Among 10 crystals that contain sulfur, the aim is one with a band gap of 0.552 eV, give or take 0.100 eV. The band gap is calculated with HSE06 in VASP for one candidate after another. These values rest on structures that had already been relaxed with a different method, PBE.

For every candidate, the mean atomic mass is known in advance, as follows.

```
candidate           mean atomic mass (u)
TaVS5 (Pmn2_1)                        56
Zn5TeSe2S2 (I-4m2)                    68
Mn2ZnCdS4 (Pm)                        52
InAgTeS (P1)                          96
CaS (zinc blende)                     36
Be4SeS3 (P-43m)                       26
Zr2HfTiS8 (P-42m)                     55
ZnHgTeS (R3m)                        106
MgCdTeS (R3m)                         74
SnBi2Te2S2 (I-4m2)                   122
```

Guided by earlier results for crystals that contain sulfur, the search relies on the finding that those with a higher mean atomic mass mostly show a smaller band gap.

A calculation for TaVS5 opens the search and yields 1.609 eV.

Too high, then. Next is MgCdTeS, whose mean atomic mass of 74 u is higher, and it yields 1.528 eV.

Above the target, then. Next in line is InAgTeS, chosen for its higher mean atomic mass of 96 u, and it gives 0.782 eV.

By a linear estimate from the last two results, the target lies near a mean atomic mass of 103 u. The closest remaining candidate is ZnHgTeS, at 106 u, which yields 0.524 eV.

This crystal fits, and the search ends here.